## Crystals that contain lead: selection by minimum direct gap

This search covers 10 crystals that contain lead. The target is a minimum direct gap of 2.8 eV, within 0.1 eV, calculated with r2SCAN+rVV10 in VASP for one candidate at a time. The crystal structures had been relaxed beforehand with a different method, rVV10.

The table below gives the known mean atomic mass of every candidate.

```
candidate,structure,mean atomic mass (u)
LaTaPb2O6,Pmm2,83
SrPbPBr,Pmm2,101
SrPbPI,Pmm2,113
Pb4TeSeSO,Pm,135
ScTaPb2O6,Pmm2,74
SnPbO2,Cmc2_1,89
TiSnPb2O6,P4mm,68
TaPb2BiO6,Pmm2,90
PbO,P4/nmm,112
PbAs2Te2Se2,R-3m,110
```

Earlier results for crystals that contain lead show that those with a higher mean atomic mass mostly have a smaller minimum direct gap. This guides the choice of candidates. For the first candidate, Pb4TeSeSO, the minimum direct gap is found to be 1.2 eV. The value lies below the target. The next candidate has a lower mean atomic mass: SrPbPBr, at 101 u, which gives 1.4 eV. As the value is below the target, TiSnPb2O6 is tried next, having a lower mean atomic mass (68 u). It yields 2.8 eV. This crystal fulfils the requirement. No further candidates are examined.